Setting the density of Mg2ZnCdO4 (P4/mmm) by adjusting the pressure

Using UPET at the PET-MAD-S 1.6 level, I search for the pressure that brings the density of Mg2ZnCdO4 (P4/mmm) to 5.789 g/cm³, with a tolerance of 0.020 g/cm³. Only the settings 0, 3, 6 and 12 GPa could be computed, so the answer has to be chosen from among them.

I start at 0 GPa and obtain 5.674 g/cm³.

At this point my result was too low. It is known that pressure raises the density, so the next setting I chose was 3 GPa, and it yielded 5.778 g/cm³. This is close enough to 5.789 g/cm³ to meet the tolerance, and I stopped there.